### Search among crystals that contain gold for a target Debye temperature

The question was which of 16 crystals that contain gold had a Debye temperature of 83.7 K, within 7.0 K. It was answered by PET-OMat-S calculations in UPET, one candidate after another.

Values of the mean nearest-neighbour distance were available from earlier calculations for all candidates. They are collected in the table below.

```
candidate	mean nearest-neighbour distance (Å)
NiAuSn2 (R3)	2.64
Co3Au (Cu3Au type)	2.62
In2Au2Bi (P3m1)	2.87
In8Co2AgAu (P422)	2.84
ZnAu2GeTe4 (I-4)	2.70
Au4As5P (Cm)	2.43
CoAuTe4 (P2_1/c)	2.61
HfAu3 (R-3m)	2.86
MnZn2Au (P4/mmm)	2.69
AuIrS2 (R-3m)	2.33
AgAuSn8 (C222)	2.92
CuAuSn2 (P-6m2)	2.68
Au3Pd (Cu3Au type)	2.90
MgAuSb (half-Heusler)	2.83
RbTl6Au4 (P-6m2)	3.05
GaIn2AuSb4 (R3m)	2.74
```

The choice of the next candidate was guided by earlier results for crystals that contain gold: in these, a larger mean nearest-neighbour distance was mostly found together with a lower Debye temperature. CuAuSn2 was taken as the first candidate. Its Debye temperature was 192.1 K. This was too high, so a crystal with a larger mean nearest-neighbour distance came next: AgAuSn8, with a mean nearest-neighbour distance of 2.92 Å. It gave 114.3 K. A linear estimate from the last two results placed the target near a mean nearest-neighbour distance of 3.01 Å. The closest remaining candidate was RbTl6Au4, at 3.05 Å, which gave 83.0 K. With this, the crystal matching 83.7 K had been found, after three runs.